Picking one of the crystals of two elements by its volume per atom

Using r2SCAN+rVV10 in VASP 6.6.1, the volume per atom of 12 crystals of two elements is calculated one at a time until one comes to 11.9 Å³, within 0.8 Å³. We already know the mean atomic mass of all the candidates. They are listed here:

```
candidate          mean atomic mass (u)
Y2O3 (R-3c)                        45.2
CdCl2 (R-3m)                       61.1
Hf3N4 (I-43d)                      84.5
Bi2Te3 (Pnma)                     160.2
MoC (WC type)                      54.0
GeS (rock salt)                    52.3
AlCo (WC type)                     43.0
Ge3Sn (Imm2)                       84.1
WO2 (fluorite)                     71.9
Bi3Se4 (R-3m)                     134.7
GeTe2 (CdI2 type)                 109.3
Si5Sn (P2_1/m)                     43.2
```

In earlier results for crystals of two elements, the ones with a higher mean atomic mass were mostly also the ones with a larger volume per atom, and that guided the order of the search. The first calculation, for Y2O3, gave 14.5 Å³. Since the result is above the target, I moved to a lower mean atomic mass and took AlCo (43.0 u), which gave 11.9 Å³. That matches the target of 11.9 Å³ within the tolerance, so this is the crystal I was looking for. It took two runs to find it.